Which of 14 crystals of space group I-4m2 that contain silver has a formation energy of −0.5030 eV/atom, within 0.0900 eV/atom? We calculate the formation energy for one candidate at a time with MACE-MPA-0 in MACE 0.3.16. The following table gives the mean nearest-neighbour distance of the candidates, taken from earlier calculations.

| candidate | mean nearest-neighbour distance (Å) |
|---|---|
| CaNiAgP2 | 2.5009 |
| Cu2AgPt | 2.6977 |
| NiCu2Ag | 2.6476 |
| LaNdAg2O4 | 2.4190 |
| CeCuAgGe2 | 2.6651 |
| AlCuAg2 | 2.7780 |
| Ga2AgAsSe2 | 2.5156 |
| Ag3Pd3Sb2 | 2.8705 |
| NaLu2AgO4 | 2.2526 |
| TiAg2PbO4 | 2.1506 |
| SmGa3Ag | 2.6714 |
| CuAg2Sn | 2.9102 |
| TlAgSe2 | 2.7891 |
| Cu2AgIr | 2.6577 |

For crystals of space group I-4m2 that contain silver, earlier results link a larger mean nearest-neighbour distance to a higher formation energy in most cases. The choice of candidates follows this rule. First we calculate TlAgSe2: the formation energy is 0.0173 eV/atom. Since the value is above the target, the next choice is CeCuAgGe2, whose mean nearest-neighbour distance is smaller at 2.6651 Å. The result is −0.4079 eV/atom. Drawing a straight line through the last two results gives a mean nearest-neighbour distance of about 2.6374 Å for the target. Next, then, is NiCu2Ag (2.6476 Å), with 0.1394 eV/atom. NiCu2Ag does not follow the rule of thumb: its result lies further from the target. Other factors besides the mean nearest-neighbour distance matter, so we continue. We need a lower value and therefore a smaller mean nearest-neighbour distance. The next candidate, CaNiAgP2 (2.5009 Å), yields −0.5252 eV/atom. The search ends with this crystal, which meets the target after four runs.